Tuning the lattice parameter a of LaAlO3 (cubic perovskite) by share of La replaced by Y

We run VASP 6.6.1 with PBE at several values of the share of La replaced by Y until the lattice parameter a of LaAlO3 (cubic perovskite) lies within 0.01 Å of 3.71 Å. We restrict the calculations to the settings 0, 25, 50, 75 and 100 %, since the setup admits no others.

We begin with a run at 50 %. It gives 3.76 Å. We are above the target and do not yet know the direction, so we probe 100 %. The result is 3.71 Å. With this result inside the tolerance around the target of 3.71 Å, the search concludes after two runs.